At which biaxial strain in the (11-20) plane does the effective electron mass of LaCuO2 (R-3m) come to 0.645 mₑ, within 0.009 mₑ? We answer this with PBEsol calculations in the unnamed plane-wave code. Calculations are only available at the following settings: -3, -1.5, 0, +1.5 and +3 %.

We start at 0 %, which gives 0.734 mₑ. This is above the target, and one point is not enough to show which way to move. A second run at +3 % gives 0.815 mₑ. The linear estimate from the last two runs is about −3.3 %. The nearest setting we can use is −3 %, and it gives 0.644 mₑ. This is close enough to the target of 0.645 mₑ, and the search ends after three runs.